Aim of this series: pick out, from 10 crystals of space group Imm2 that contain antimony, a crystal with a band gap of 0.279 eV within 0.050 eV, calculating one candidate at a time with LAK in VASP. The crystal structures had been relaxed with r2SCAN before these calculations.

Known beforehand, the mean atomic mass of each candidate is listed below.

| candidate | mean atomic mass (u) |
|---|---|
| Al3In2Sb5 | 91.94 |
| Al5SbAs2P2 | 46.85 |
| AlGa2Sb2As | 80.81 |
| AlInBSb3 | 86.32 |
| Al2GaSb3 | 81.49 |
| Al3Ga2Sb5 | 82.92 |
| GaIn2SbP2 | 80.51 |
| Ga3In2Sb5 | 104.76 |
| AlIn2SbP2 | 73.39 |
| GaIn2Sb3 | 110.77 |

For crystals of space group Imm2 that contain antimony, earlier results showed mean atomic mass and band gap moving in opposite directions: where the mean atomic mass was higher, the band gap was mostly smaller. The candidates were chosen accordingly.

1. A first calculation on AlIn2SbP2 gave a band gap of 1.468 eV.
2. Result too high. Moved to a higher mean atomic mass with GaIn2Sb3 (110.77 u): 0.283 eV.

The value fell within the tolerance, so the search ended with this crystal.